We want to find the pressure at which HfSe2 (P4_2/nmc) has a density of 7.83 g/cm³, to within 0.01 g/cm³, using revPBE calculations in GPAW. Calculations are available only at the following settings: 0, 0.5, 1, 1.5 and 2 GPa.

A first calculation at 2 GPa yields 7.85 g/cm³.

The value so far is too high. Since pressure raises the density, the next setting to try is 1.5 GPa, which gives 7.80 g/cm³.

The two neighbouring settings 1.5 GPa and 2 GPa bracket the target of 7.83 g/cm³, and neither comes within the tolerance. The nearer result belongs to 2 GPa and equals 7.85 g/cm³. Drawing a straight line between the two results suggests that the target would be reached at about 1.80 GPa.